### Finding the shear strain between [001] and [010] that gives BaTiO3 (Amm2) the wanted minimum direct gap

The question addressed here is at which shear strain between [001] and [010] the minimum direct gap of BaTiO3 (Amm2) reaches 3.632 eV, within 0.010 eV, and calculations with VASP at the TASK level are used to answer it. All crystals were first relaxed at the HSE06 level, and these structures were then used throughout. It should be kept in mind that the available settings are limited to 0, +1.8, +3.6 and +5.4 %.

Starting at 0 %, one obtains 3.695 eV. A value that is too high at the very end of the range leaves only the settings on one side to be tried, and the search accordingly moved to +1.8 %, where the result was 3.626 eV. As this result falls within the tolerance around the target of 3.632 eV, the search stopped at this point.